Selection of a crystal by minimum optical phonon frequency from crystals of space group Cc

Which of 8 crystals of space group Cc has a minimum optical phonon frequency of 101 cm⁻¹, within 3 cm⁻¹? We calculated the minimum optical phonon frequency with PBEsol in GPAW 26.7.0, one candidate at a time. As a starting point, the table below lists the bulk modulus of each candidate as obtained in earlier calculations.

```
candidate	bulk modulus (GPa)
ZnSiS3	37
TiSiN2O	103
AlInO3	89
Ge2PNO	48
BaPCl	34
GaInS3	26
Si3GeC2	156
BaSeS	38
```

Earlier results establish a tendency within crystals of space group Cc: those with a higher bulk modulus mostly have a higher minimum optical phonon frequency. The candidates were chosen with this in mind. We began with BaSeS, for which the minimum optical phonon frequency is 55 cm⁻¹. Since the result is too low, TiSiN2O, whose bulk modulus is higher at 103 GPa, was calculated next, giving 143 cm⁻¹. The value lies above the target. The next candidate, Ge2PNO, has a lower bulk modulus of 48 GPa and gives 93 cm⁻¹. The value lies below the target. The next candidate, AlInO3, has a higher bulk modulus of 89 GPa and gives 101 cm⁻¹. The result lies within the tolerance, and this crystal is therefore the one sought.